## A crystal with the wanted volume per atom among crystals of three elements

Goal: find which of 14 crystals of three elements has a volume per atom of 26.964 Å³, within 0.900 Å³. Candidates are calculated one at a time with r2SCAN in the unnamed code.

For guidance, the table gives the mean atomic mass of every candidate, already known.

| candidate | structure | mean atomic mass (u) |
|---|---|---|
| GaCuTe2 | P4/mmm | 97 |
| Ba3SbN | P6_3/mmc | 110 |
| Li2ZnAl | F-43m | 27 |
| Ga2InP3 | Imm2 | 58 |
| HfNi2Si2 | I4/mmm | 70 |
| In2HgTe4 | Aem2 | 134 |
| In8AuSb | C222 | 124 |
| Fe2Co3Ni3 | Pmmm | 58 |
| Mg2Ni3B | R-3m | 39 |
| MgZn3Se4 | Pm | 67 |
| LaOF | R-3m | 58 |
| IrWO4 | I4_1md | 73 |
| Cu3SeS2 | P3m1 | 56 |
| Hf2CN | P-3m1 | 96 |

Earlier results for crystals of three elements show that those with a higher mean atomic mass mostly have a larger volume per atom. This guides the choice.

HfNi2Si2 comes first and gives 13.343 Å³.

Too low. We move to a higher mean atomic mass and take In8AuSb (124 u), which gives 26.368 Å³.

This is the crystal that was looked for, and the search ends.